Determination of the pressure at which ZnAg6Sn (Pmm2) reaches a target lattice parameter a

The question is at which pressure the lattice parameter a of ZnAg6Sn (Pmm2) equals 4.69 Å, to within 0.01 Å. It is answered by r2SCAN calculations carried out in VASP. Runs are available only at the following settings: 0, 2.5, 5 and 10 GPa.

The initial calculation at 0 GPa yields 4.72 Å. The current result is too high. It is known that pressure usually shortens the lattice parameters. Accordingly, 5 GPa is chosen next. Result: 4.66 Å. The last two results, joined by a straight line, put the target near 2.5 GPa. The run is made at 2.5 GPa, the closest available setting, and gives 4.69 Å. This is within the tolerance, and the search ends.